Finding the pressure that gives CaPd2 (cubic Laves) a target volume per atom

Search over pressure for CaPd2 (cubic Laves), target volume per atom 17.9 Å³ within 0.1 Å³, using revTPSS in VASP. Settings other than 0, 4, 8 and 12 GPa cannot be run.

Beginning at 0 GPa: 18.6 Å³. The result so far is too high, and pressure lowers the volume per atom. 4 GPa is therefore next and gives 17.9 Å³. The target of 17.9 Å³ is met within tolerance, so the search stops here.